Which of 12 crystals that contain aluminium has a minimum direct gap of 4.8 eV, within 0.1 eV? We calculated the minimum direct gap for one candidate at a time with AM05 in Elk 10.4.9. All structures were relaxed with PBE before these calculations. The candidates with their known mean atomic mass:

```json
[
  {"candidate": "InAlN2 (R3m)", "mean atomic mass (u)": 42.5},
  {"candidate": "InAlSb2 (R3m)", "mean atomic mass (u)": 96.3},
  {"candidate": "AlCuO2 (R-3m)", "mean atomic mass (u)": 30.6},
  {"candidate": "AlGa2N3 (P3m1)", "mean atomic mass (u)": 34.7},
  {"candidate": "Al2SbAs (R3m)", "mean atomic mass (u)": 62.7},
  {"candidate": "InAlN2 (P3m1)", "mean atomic mass (u)": 42.5},
  {"candidate": "AlBSbAs (R3m)", "mean atomic mass (u)": 58.6},
  {"candidate": "AlN (NiAs type)", "mean atomic mass (u)": 20.5},
  {"candidate": "NbAlFe2 (Heusler)", "mean atomic mass (u)": 57.9},
  {"candidate": "InAlSb2 (P3m1)", "mean atomic mass (u)": 96.3},
  {"candidate": "Sc2AlInN4 (Pmmm)", "mean atomic mass (u)": 36.0},
  {"candidate": "AlN (P6_3/mmc)", "mean atomic mass (u)": 20.5}
]
```

For crystals that contain aluminium, earlier results show that a higher mean atomic mass mostly goes with a smaller minimum direct gap. The choice of candidate follows this. The first candidate is InAlN2 (R3m), with a minimum direct gap of 0.8 eV. That is too low, so next is a crystal with a lower mean atomic mass: AlN (NiAs type), at 20.5 u. It gives 4.9 eV. This crystal matches the target of 4.8 eV, and the search stops.